Selection of a crystal by substitution energy from point defects in crystals that contain tin

We sought, among 13 point defects in crystals that contain tin, a crystal with a substitution energy of -0.556 eV to within 0.090 eV. Candidates were calculated one after another with optB88-vdW using CP2K. Earlier calculations provide the distance to the site's neighbours for all candidates, as summarised below.

| candidate | crystal structure | defect | mean distance to neighbours (Å) |
|---|---|---|---|
| Sn | diamond | Si-doped, cell of 32 atoms | 2.699 |
| Sn2TeS3 | P3m1 | As-doped, cell of 24 atoms | 2.757 |
| PtSnSe4 | P-3m1 | Ga-doped, cell of 24 atoms | 2.669 |
| BaAu2SnS4 | C222_1 | Bi-doped, cell of 32 atoms | 2.722 |
| PtSn2Se5S | P3m1 | As-doped, cell of 36 atoms | 2.575 |
| Ga4SnO8 | C2/m | Al-doped, cell of 26 atoms | 1.791 |
| NbSnSe2S2 | P3m1 | Ta-doped, cell of 24 atoms | 2.578 |
| ReSnS4 | P-6m2 | Sb-doped, cell of 24 atoms | 2.831 |
| Sn5C3 | P-43m | Ga-doped, cell of 32 atoms | 2.493 |
| SnSe2 | CdI2 type | Ir-doped, cell of 27 atoms | 2.540 |
| PtSnS4 | P-3m1 | Bi-doped, +2% biaxial strain in the (0001) plane, cell of 24 atoms | 2.732 |
| SnC | wurtzite | Al-doped, cell of 36 atoms | 2.068 |
| GeSn | P3m1 | Bi-doped, cell of 24 atoms | 2.880 |

The choice of candidates was guided by earlier results for point defects in crystals that contain tin, in which a larger distance to the site's neighbours mostly goes with a higher substitution energy.

The search started with Al-doped Ga4SnO8, whose substitution energy comes out as -3.246 eV. The value lies below the target. The next candidate, Ga-doped Sn5C3, has a larger distance to the site's neighbours of 2.493 Å and gives -0.584 eV. As this value matches the target within the tolerance, the search ends with this crystal, after two runs in total.